## The biaxial strain in the (001) plane at which CeO2 (fluorite) reaches a target band gap

For CeO2 (fluorite), we search for the biaxial strain in the (001) plane that gives a band gap of 2.186 eV within 0.010 eV. The calculations use r2SCAN in VASP. Calculations are possible at -2, -1, 0, +1 and +2 % and at no intermediate or further settings.

The first run, at 0 %, gives 2.160 eV. The result falls short of the target, but one run alone does not indicate the direction. A second run at -1 % gives 2.192 eV. The value falls within the tolerance, and the search concludes here. By interpolation, we estimate that exactly 2.186 eV lies at about -0.81 %.